**Search over biaxial strain in the (001) plane for a chosen density of MnAlCo2 (Heusler)**

This search looks for the biaxial strain in the (001) plane that brings the density of MnAlCo2 (Heusler) to 7.508 g/cm³, to within 0.009 g/cm³, using PBEsol calculations in VASP. The set of permitted settings is limited to -1.5, -0.75, 0, +0.75 and +1.5 %.

The initial run is made at 0 % and gives 7.461 g/cm³.

The current value is too low. Since stretching a crystal usually lowers its density, the next run uses -0.75 %, which gives 7.506 g/cm³.

The target of 7.508 g/cm³ is met within the tolerance after two runs.